Which pressure brings the lattice parameter c of CuAgCl2 (P-4m2) to 6.334 Å, give or take 0.020 Å? The answer comes from PBE+D4 calculations in CP2K. Results are available for 0, 1, 2, 3 and 4 GPa, and nowhere in between.

The search opens with a run at 0 GPa, which gives 6.217 Å.

A first run at the edge of the range gave a value that was too low. Because settings remain on one side only, 2 GPa is tried next. It gives 6.437 Å.

Drawing a straight line through the last two results puts the target near 1.1 GPa. The closest setting on offer, 1 GPa, gives 6.325 Å.

That result is close enough to 6.334 Å, and the search stops after three runs.